The task is to find, among 13 crystals that contain niobium, one with an electronic permittivity of 4.84, give or take 0.07. Each candidate is calculated in turn with r2SCAN in the unnamed plane-wave code. The following table shows the minimum direct gap of each candidate. These values come from earlier calculations.

| candidate | minimum direct gap (eV) |
|---|---|
| NbAlO4 (P-1) | 3.35 |
| NbSbO4 (Pna2_1) | 3.10 |
| NbSbO4 (Pnna) | 3.04 |
| YNbO4 (C2/m) | 4.36 |
| NaNbO3 (P4mm) | 3.07 |
| LuNbO4 (C2/m) | 4.04 |
| KNbO3 (R3m) | 3.67 |
| NbBiO4 (P-1) | 3.06 |
| ScNbO4 (P2/c) | 4.04 |
| KNbO3 (R-3) | 4.50 |
| KNbO3 (P4mm) | 2.90 |
| Sr2ScNbO6 (Fm-3m) | 3.27 |
| Sr2LaNbO6 (Fm-3m) | 3.62 |

The choice of candidates draws on a trend seen in crystals that contain niobium. There, a larger minimum direct gap mostly goes with a lower electronic permittivity.

First up is KNbO3 (P4mm), with a result of 5.08. The result is too high. The next pick is NbSbO4 (Pna2_1), with a larger minimum direct gap of 3.10 eV. It returns 5.62. Against expectation, the result for NbSbO4 (Pna2_1) drifts away from the target. So the minimum direct gap is only part of the picture. The search carries on. Since the value is too high, a crystal with a larger minimum direct gap is chosen next. This is KNbO3 (R3m), with 3.67 eV, and it gives 4.87. It lies within the tolerance, so this is the crystal that was sought. The search took three runs.